We seek the strain along [001] under uniaxial stress at which TaWAs2 (Pmm2) has a Fermi velocity of 4.62 ×10⁵ m/s. A deviation of 0.01 ×10⁵ m/s is accepted. The Fermi velocity is calculated with LDA, using PySCF. A prior relaxation with PBEsol provided the crystal structures. The choice of setting is limited. A run can be made at -1.5, -1, -0.5 and 0 % only.

We begin at −1.5 %. The result is 4.77 ×10⁵ m/s. The value from the first run is too high. That run used the outermost setting, so nothing lies further in that direction. We therefore turn to −1 %, and obtain 4.72 ×10⁵ m/s.

On a linear estimate, the target lies at about 0.00 %. The nearest setting we can use is 0 %. There the value is 4.62 ×10⁵ m/s. The target of 4.62 ×10⁵ m/s is thus met. The search required three runs.